We search 11 crystals that contain gold for a mean nearest-neighbour distance of 1.4974 Å, allowing 0.0400 Å either way. One candidate at a time, the mean nearest-neighbour distance is calculated with r2SCAN in the unnamed plane-wave code. The table below lists the mean atomic mass of each candidate, which is already known.

```
candidate   structure  mean atomic mass (u)
AuCSN             R3m                 63.76
KAu2           P6/mmm                144.35
TaAu3          P4/mmm                192.96
TiAu2MoO6      P4/mmm                 63.38
CoAuSn         I4/mmm                124.87
LuAu2          I4/mmm                189.64
Ag2Au3Sn         C2/m                154.23
InAgAu2         F-43m                154.16
Al3Au        P6_3/mmc                 69.48
Ca3Au3Sb2P        P-6                109.52
Cs2InAuBr6      Fm-3m                105.70
```

When choosing among crystals that contain gold, it helps that a higher mean atomic mass has mostly gone with a larger mean nearest-neighbour distance in earlier results for such crystals. We let this guide the search.

Our first calculation is for CoAuSn, with a result of 2.6552 Å.

The value lies above the target, so we turn to AuCSN, whose mean atomic mass of 63.76 u is lower. It comes out at 1.5155 Å.

This is the crystal we were looking for.